There are 14 crystals of two elements to choose from. The target is a density of 13.715 g/cm³, with a tolerance of 0.200 g/cm³. The candidates are calculated one after another with LDA in SIESTA. Each candidate has a known mean atomic mass. These values are given below.

```
candidate            mean atomic mass (u)
V3Se4 (C2/m)                           67
VPd2 (Immm)                            88
HgS (NiAs type)                       116
NbP (I4_1md)                           62
MoN (I4/mmm)                           55
Pt3Si2 (P-3m1)                        128
Bi2O3 (R-3c)                           93
Rh2P (antifluorite)                    79
PdSi2 (fluorite)                       54
Se2C (CdI2 type)                       57
ZrH4 (C2/c)                            19
NiCu2 (Immm)                           62
SnO2 (rutile)                          50
HfSi (rock salt)                      103
```

The choice of candidate follows earlier results. For crystals of two elements, the mean atomic mass and the density mostly rise together. For the first run, I chose Rh2P. Its calculated density is 9.603 g/cm³. The last result is below the target. So I looked for a higher mean atomic mass. HgS has a mean atomic mass of 116 u and gives 9.508 g/cm³. For HgS, the value went further from the target. This does not fit the rule of thumb. The mean atomic mass alone does not decide the result. I continued the search. Since the value is too low, the search moves to a higher mean atomic mass. The next candidate is Pt3Si2, with 128 u. It gives 13.706 g/cm³. The target of 13.715 g/cm³ is met within the tolerance. The search over crystals took three runs.